**Solving for thickness of a film with (11-20) faces: the band gap of SnPbSe2 (R-3m)**

Which thickness of a film with (11-20) faces yields a band gap of 0.795 eV (within 0.040 eV) for SnPbSe2 (R-3m)? We answer with r2SCAN calculations in the unnamed code. Only 4.3, 8.7, 13 and 17.3 Å are available as settings for the runs.

We start at 4.3 Å and obtain 1.523 eV.

The run at the extreme setting returns a value above the target. This leaves settings on one side only, and the next candidate there is 8.7 Å. It yields 1.176 eV.

Still short of the target, we step further to 13 Å, which returns 0.930 eV.

We continue in the same direction to 17.3 Å and get 0.784 eV.

That is close enough to the target 0.795 eV, and the search ends. It takes four runs in total.